The target is a formation energy of −2.01 eV/atom, within 0.09 eV/atom. There are 12 crystals that contain bismuth to choose from. Each is calculated in turn with SevenNet-0 in SevenNet 0.13.0. For each candidate, earlier calculations provide the volume per atom. These values are given in the table.

| candidate | volume per atom (Å³) |
|---|---|
| Zn4Bi2S (P4/mmm) | 25.3 |
| In4Bi3As (P-43m) | 37.6 |
| YRuBi (half-Heusler) | 24.3 |
| ScBi3Se2O4 (Amm2) | 18.2 |
| TaNbBi2O8 (Pm) | 14.8 |
| KBiO3 (R-3c) | 15.5 |
| KSrHfBiO6 (P4/nmm) | 14.8 |
| NbPb2BiO6 (P4/mmm) | 15.8 |
| Na6BiAs (P-6m2) | 28.9 |
| ScTiAlBiO6 (R3) | 11.7 |
| ZrPbBi2O6 (Pmm2) | 18.1 |
| K3Bi (Fm-3m) | 41.8 |

Among crystals that contain bismuth, a larger volume per atom mostly goes with a higher formation energy. This follows from earlier results and guides the search.

In4Bi3As is the first candidate. It gives −0.02 eV/atom. Since the value is too high, we move to a smaller volume per atom. The candidate is NbPb2BiO6 (15.8 Å³), which gives −1.47 eV/atom. The result is above the target. The next choice is ScTiAlBiO6, with a smaller volume per atom of 11.7 Å³. It gives −2.59 eV/atom. This is too low, so the next candidate has a larger volume per atom: KBiO3, with 15.5 Å³. It gives −1.13 eV/atom. This is too high, so the next candidate has a smaller volume per atom: TaNbBi2O8, with 14.8 Å³. It gives −2.01 eV/atom. The result is close enough to the target of −2.01 eV/atom. This crystal is the answer, found after five runs.